**Search among crystals of three elements for a target Debye temperature**

Among 11 crystals of three elements, one with a Debye temperature of 277.97 K is sought. The tolerance is 30.00 K. Calculations use PET-MAD-S 1.6+D3(BJ) in UPET 0.3.1 and cover one candidate per run. For each candidate, the volume per atom was calculated earlier. The table below collects these values.

```
candidate	structure	volume per atom (Å³)
Sb2Te2Se	C2/m	30.8
HfPtSi	half-Heusler	18.4
NaAgSe	P4/nmm	22.8
MgGeN2	R-3m	9.2
Cd2SeS	P-4m2	26.6
ZnHgS2	P-4m2	22.3
GaBP2	R3m	15.5
Al5GaN6	P31m	10.5
CdGeAs2	I-42d	24.9
Al2AsP	P-4m2	21.4
Cd3Hg2Te5	R3m	34.7
```

Earlier results cover crystals of three elements. Within this group, the Debye temperature is mostly lower when the volume per atom is larger. This trend guides the next choice. Al5GaN6 is calculated first. It gives 862.67 K. Since the value is too high, Cd2SeS follows. Its volume per atom of 26.6 Å³ is larger. The calculation gives 186.08 K. A linear estimate from the last two results gives a volume per atom of about 24.4 Å³. The closest remaining candidate is CdGeAs2, with 24.9 Å³. Its result is 262.02 K. Its value meets the target of 277.97 K within the tolerance. The search stops with this crystal.